Target strain normal to the plane of In2Se2S (P-3m1) and the corresponding biaxial strain in the (0001) plane

The aim is to establish, by r2SCAN+D3(BJ) calculations in VASP 6.6.1, the biaxial strain in the (0001) plane at which the strain normal to the plane of In2Se2S (P-3m1) equals -1.480 % to within 0.100 %. Only the settings -2, -1, +1 and +2 % are available for calculation.

We began at +1 %, which gives -0.762 %. The result stands too high, and a crystal that is stretched in a plane usually gets thinner across it. On that basis +2 % is chosen next and gives -1.541 %. This meets the target of -1.480 % within tolerance. The search is complete after two runs. By interpolation between the runs, the value would be exactly -1.480 % at roughly +1.92 %.